The lattice parameter c of RbKCd2O3 (R-3m) depends on the pressure. We look for the pressure that gives 13.78 Å, within 0.09 Å. For this we run PBE calculations in VASP. The runs are limited to 0, 1, 2 and 3 GPa.

The first setting tried is 3 GPa. It yields 13.47 Å. Our value is too low. It is known that pressure usually shortens the lattice parameters. This points to 1 GPa as the next setting. With 1 GPa, the value is 14.33 Å.

By a straight line through the last two points, the target lies at about 2.3 GPa. We run at 2 GPa, the nearest setting. This gives 13.82 Å. The value lies within the tolerance. We stop after three runs.